At which pressure does InAgS2 (R-3m) have a volume per atom of 19.9 Å³? We accept a deviation of 0.1 Å³. The calculations use r2SCAN in the unnamed code. The available settings are 0, 4, 8 and 16 GPa. No other values can be used.

First we calculate at 8 GPa. This gives 18.3 Å³.
The value so far is too low. Since pressure lowers the volume per atom, we move to 0 GPa. It gives 19.9 Å³.
At 0 GPa we get 19.9 Å³. This meets the target of 19.9 Å³. It took two runs.